At which pressure does the change in volume per atom of MgZn2SeS2 (P3m1) come to -1.464 %, within 0.200 %? Calculations with PET-MAD-S 1.6 in UPET 0.3.1 answer this. The data set covers 1, 2, 3 and 4 GPa and no intermediate settings.

The first run, at 4 GPa, gives -5.402 %. With the first run at an extreme setting and a result below the target, there is no room to go further out. The search continues with 2 GPa and obtains -2.893 %. A straight line through the last two runs reaches the target at about 0.9 GPa. The nearest available setting is 1 GPa, which gives -1.502 %. That result is close enough to -1.464 %, and the search stops after three runs.